A Debye temperature of 315.64 K, within 9.00 K, is sought among 11 crystals of two elements. Candidates are calculated one after another with r2SCAN in the unnamed code. The following table shows the mean nearest-neighbour distance for each candidate, taken from earlier calculations.

\begin{tabular}{lrr}
\hline
candidate & structure & mean nearest-neighbour distance (Å) \\
\hline
Cd2Ge & antifluorite & 2.83 \\
LuAl2 & cubic Laves & 2.88 \\
AgMo3 & Pm-3n & 2.58 \\
GeO2 & Pa-3 & 1.92 \\
CuIr2 & I4/mcm & 2.39 \\
LiHf2 & I4/mmm & 3.03 \\
Co4W & I4/m & 2.44 \\
TaC & zinc blende & 2.08 \\
NbPt3 & Cu3Au type & 2.81 \\
Ge11Pb & P3m1 & 2.49 \\
V7Cu & I4/mmm & 2.53 \\
\hline
\end{tabular}

The search was guided by earlier results for crystals of two elements. In these, the Debye temperature is mostly lower where the mean nearest-neighbour distance is larger. The first calculation, for Cd2Ge, gives 168.15 K. The result is below the target. So the next candidate has a smaller mean nearest-neighbour distance: V7Cu, at 2.53 Å. It gives 378.55 K. From the last two results, a linear estimate gives a mean nearest-neighbour distance of about 2.62 Å. The next candidate is AgMo3, with 2.58 Å. It gives 314.25 K. This crystal is therefore the one sought.